# Data on Nb (bcc): share of Nb replaced by Ta and the resulting entropy at 298 K

The aim is to find the share of Nb replaced by Ta at which the entropy at 298 K of Nb (bcc) reaches 41.47 J/(K·mol of atoms), to within 0.30 J/(K·mol of atoms). The entropy at 298 K is calculated with PBEsol in VASP. Calculations are available only at the following settings: 0, 25, 50, 75 and 100 %.

The search begins at 75 %, which gives 39.75 J/(K·mol of atoms).

The value is too low. As a single run gives no direction, a second is made at 100 %, giving 41.26 J/(K·mol of atoms).

The result agrees with the target of 41.47 J/(K·mol of atoms) within the tolerance, so the search stops here.